This memo records a search for the biaxial strain in the (0001) plane at which Ge3C2S2 (P3) reaches a density of 3.579 g/cm³, give or take 0.010 g/cm³. All runs use r2SCAN in VASP 6.6.1. For this check, calculations are possible at 0, +1, +2 and +3 % only, and I cannot add intermediate settings.

The first run, at +1 %, gives 3.654 g/cm³. It is known that stretching a crystal usually lowers its density. The value I have is too high, so I stepped to +2 % on the appropriate side and obtained 3.585 g/cm³. The result is within tolerance of the target, so no further runs are needed. Total: two runs.